Among 13 crystals of space group P-6m2, one with a Fermi velocity of 9.1 ×10⁵ m/s (tolerance 0.2 ×10⁵ m/s) is sought. Candidates are calculated one by one using PBE in SIESTA 5.4.2.

Starting point: mean nearest-neighbour distance per candidate, from earlier calculations.

| candidate | mean nearest-neighbour distance (Å) |
|---|---|
| IrRu3 | 2.6597 |
| ZnSnO2 | 2.2541 |
| TaRuN2 | 2.1871 |
| GaIr2Sb | 2.6442 |
| VRuN2 | 2.0791 |
| Al2CuAg | 2.6627 |
| VMoN2 | 2.1130 |
| TiAlW | 2.6448 |
| TiTaN2 | 2.1749 |
| TaNbN2 | 2.2360 |
| ZrVN2 | 2.1570 |
| RhRu3 | 2.6528 |
| ZrWC2 | 2.2295 |

For crystals of space group P-6m2, earlier results link a larger mean nearest-neighbour distance to a mostly higher Fermi velocity. The next candidate is chosen on that basis.

1. Run 1: TaRuN2, 2.5 ×10⁵ m/s.
2. The result is too low. Al2CuAg, with a larger mean nearest-neighbour distance (2.6627 Å), follows and gives 9.0 ×10⁵ m/s.

The search ends here with this crystal. Total: two runs.